Among 12 crystals that contain zinc, we seek a minimum direct gap of 0.616 eV, within 0.100 eV. Each trial is one LDA calculation in Quantum ESPRESSO. Before these calculations, the crystal structures were relaxed with PBEsol. The mean atomic mass of each candidate is already known:

| candidate | structure | mean atomic mass (u) |
|---|---|---|
| Zn6BeHgS8 | P3m1 | 53.6 |
| Sc2ZnO4 | spinel | 31.3 |
| ZnO | wurtzite | 40.7 |
| CaZnF4 | Cmmm | 30.2 |
| ZnAg2SiS4 | I-4 | 54.7 |
| Zn6Te5Se | P3m1 | 92.4 |
| Zn2SeS | Cm | 60.4 |
| Zn4HgTe5 | R3m | 110.0 |
| MgZnTeSe | R3m | 74.1 |
| MgZn2O3 | Imm2 | 33.8 |
| BaZnO2 | P3_121 | 58.7 |
| Zn3HgSeS3 | P3m1 | 71.5 |

Use the trend found earlier for crystals that contain zinc: a higher mean atomic mass mostly means a smaller minimum direct gap.

1. First, Sc2ZnO4. Its minimum direct gap comes out as 2.951 eV.
2. To bring the value down, we choose a higher mean atomic mass. MgZnTeSe has 74.1 u and gives 1.408 eV.
3. The last two results, on a straight line, meet the target at a mean atomic mass of about 96.1 u. Nearest among those left: Zn6Te5Se, 92.4 u, giving 0.619 eV.

The search ends here: this crystal is the one sought, after three runs.